Finding a target electron affinity among single layers that contain sulfur

Candidates are 12 single layers that contain sulfur. Want electron affinity at 3.16 eV, within 0.09 eV. PBE in Quantum ESPRESSO, one at a time. Crystal structures: relaxed with PBEsol first. The values here were calculated on those.

Each candidate already has a calculated band gap. The values are below.

```
candidate  band gap (eV)
Sn3S2O4             2.85
PtSnS4              1.25
GeS                 1.31
Hf3SeS5             1.08
Sn4S3O              1.54
GeSnS4              1.00
PtS2                1.83
GeSnSe3S            0.28
Ba3SO6              3.03
Zr2Se3S             0.44
HgSbSe2S            0.80
Pb3SO6              2.77
```

We pick using a trend seen before in single layers that contain sulfur. Those with a larger band gap mostly have a smaller electron affinity. The trend is not assumed beyond single layers that contain sulfur.

Run 1 is GeSnS4. Its electron affinity comes out at 5.47 eV. Over target, so larger band gap next. Candidate Pb3SO6, band gap 2.77 eV. Result: 3.15 eV. This is the one. We stop here.